Using MACE 0.3.16 at the MACE-MPA-0 level, we search for the share of Ga replaced by Al at which NbGa3 (I4/mmm) attains a density of 7.4 g/cm³, to within 0.2 g/cm³. The settings considered here are limited to 0, 16.7, 66.7, 83.3 and 100 %.

Starting at 100 %, we obtain 4.7 g/cm³. Because the first run, performed at the limiting setting, fell short of the target, the search is confined to one side, and 66.7 % is evaluated next, yielding 5.8 g/cm³. A linear estimate based on the last two runs places the target near 18 %. The closest setting available is 16.7 %, which yields 7.4 g/cm³. The target is reproduced within the tolerance, and the search terminates at this point.